Task: among 9 crystals that contain antimony, find one with a formation energy of −0.2855 eV/atom ± 0.0300 eV/atom. Candidates are calculated one by one with AM05 in Quantum ESPRESSO. The table below lists the mean nearest-neighbour distance for each candidate, as obtained in earlier calculations.

| candidate | structure | mean nearest-neighbour distance (Å) |
|---|---|---|
| Ta3Sb | Pm-3n | 2.70 |
| Ta6AuSb | Pm-3 | 2.68 |
| Al4SbAs3 | P3m1 | 2.49 |
| AlGaIn2Sb3As | Amm2 | 2.62 |
| LiScRhSb | F-43m | 2.75 |
| Ca2SbI | P3m1 | 3.09 |
| AlGaInSb3 | P3m1 | 2.68 |
| BaLiSb | P-6m2 | 3.05 |
| Zn3SbAs | Pm-3m | 2.58 |

For crystals that contain antimony, a larger mean nearest-neighbour distance has mostly been found together with a lower formation energy in earlier results. The next candidate was selected on this basis.

The first candidate is BaLiSb. Its formation energy comes out as −0.8858 eV/atom. Below target, hence a candidate with a smaller mean nearest-neighbour distance: LiScRhSb (mean nearest-neighbour distance 2.75 Å) gives −0.8639 eV/atom. To raise the value, Al4SbAs3 is calculated (mean nearest-neighbour distance 2.49 Å, smaller): −0.2881 eV/atom. The crystal sought is therefore this one. No further candidates were examined.